**Locating the biaxial strain in the (001) plane at which PbSe (rock salt) reaches a set mean nearest-neighbour distance**

The question for PbSe (rock salt) is which biaxial strain in the (001) plane gives a mean nearest-neighbour distance of 3.0455 Å within 0.0008 Å. Runs with WC in GPAW settle it. The setting can take the values 0, +0.75, +1.5 and +2.25 %, and runs at intermediate settings are not possible.

A first run at 0 % yields 3.0480 Å. Run one was made at the edge of the available settings. Its value was too high, which leaves settings on one side only. Setting +1.5 % comes next and gives 3.0404 Å. A straight line through the last two runs reaches the target at about +0.49 %. The nearest available setting is +0.75 %, which gives 3.0442 Å. No setting meets the tolerance. The target of 3.0455 Å lies between the results for 0 % and +0.75 %, which are neighbouring settings, but neither is close enough. The nearer one is +0.75 %, with 3.0442 Å. A straight line between the two results reaches the target at about +0.49 %.